Among 14 crystals of space group R-3m, a crystal with a maximum zone-centre phonon frequency without LO shift of 366 cm⁻¹, within 20 cm⁻¹, is sought. Calculations with PET-OMat-S in UPET 0.3.1 are carried out for one candidate after another.

Values of the volume per atom from earlier calculations are given below for all candidates.

```
candidate	volume per atom (Å³)
Ti2PN	12.4
SrCoF6	12.8
Hf3Si3N8	11.0
Al3Co2	13.1
TiTa2C2	12.5
ScBN2	8.4
CoCu5	14.0
TiNb3N4	10.7
FeCo2Pt4	14.0
K4PbP2	39.2
MnAl2CoPt4	14.5
ScTaP2Cl2	18.9
K4MnPtF12	16.7
HgPb3S4	25.6
```

A trend known from earlier results for crystals of space group R-3m was used: a larger volume per atom mostly goes with a lower maximum zone-centre phonon frequency without LO shift.

The first candidate is TiNb3N4, and its maximum zone-centre phonon frequency without LO shift comes out as 522 cm⁻¹.

A crystal with a larger volume per atom is required, as the last value is too high. MnAl2CoPt4, whose volume per atom is 14.5 Å³, yields 261 cm⁻¹.

A straight line through the last two results puts the target at a volume per atom of about 13.0 Å³. Of the remaining candidates, Al3Co2 comes closest with 13.1 Å³, and it gives 362 cm⁻¹.

The target of 366 cm⁻¹ is matched within the tolerance by this crystal, and the search was closed after three runs.